Choice of the biaxial strain in its plane for a given mean nearest-neighbour distance of ZrTiTe2Se2 (single layer)

Calculations with PET-MAD-S 1.6 in UPET 0.3.1 are used to find at which biaxial strain in its plane the mean nearest-neighbour distance of ZrTiTe2Se2 (single layer) comes to 2.675 Å, within 0.001 Å. The choice of setting is limited to 0, +0.75, +1.5 and +3 %.

The search begins at 0 %, which gives 2.669 Å. So far the value is too low. We know that stretching a crystal usually moves its atoms apart. The search therefore moves to +1.5 % and obtains 2.678 Å. A straight line through the last two runs reaches the target at about +1.00 %. The nearest available setting is +0.75 %. It gives 2.673 Å. No available setting meets the target. The results for the neighbouring settings +0.75 % and +1.5 % bracket 2.675 Å, but both lie outside the tolerance. +0.75 % comes closest, at 2.673 Å. Between the two, a straight line gives about +1.05 %.

Table of all runs, in the order carried out:

| strain (%) | mean nearest-neighbour distance (Å) |
|---|---|
| 0 | 2.669 |
| 1.5 | 2.678 |
| 0.75 | 2.673 |